Using UPET 0.3.1 with PET-OMAD-S, 12 crystals that contain lithium are screened one at a time for a density of 11.613 g/cm³, within 0.200 g/cm³. Listed below is the mean atomic mass of each candidate, known in advance.

```
candidate    structure  mean atomic mass (u)
Li2AgAuSn2       P-6m2                 92.69
Li2Sn2C3           R3m                 41.05
LiVCu2S4         P-42m                 39.15
LiCl         NiAs type                 21.20
Li2SnPb         P4/mmm                 84.95
Li4MgZn3As4      P-43m                 45.66
CaLiAlF6         P-31c                 20.89
Li2HfO3           C2/m                 40.06
LiLu2Pt        Heusler                137.99
KLiTe           P4/nmm                 57.88
NaLiAsPN4          I-4                 23.98
Li3NbTe3S          R3m                 66.07
```

Within crystals that contain lithium, the mean atomic mass and the density have tended to rise together: those with a higher mean atomic mass mostly have a higher density. This informs the choice. LiCl was calculated first and gives 2.173 g/cm³. Since the result falls short, LiLu2Pt is chosen for its higher mean atomic mass of 137.99 u. Result: 11.607 g/cm³. The crystal meets the requirement, so no further candidates are checked. Total: two runs.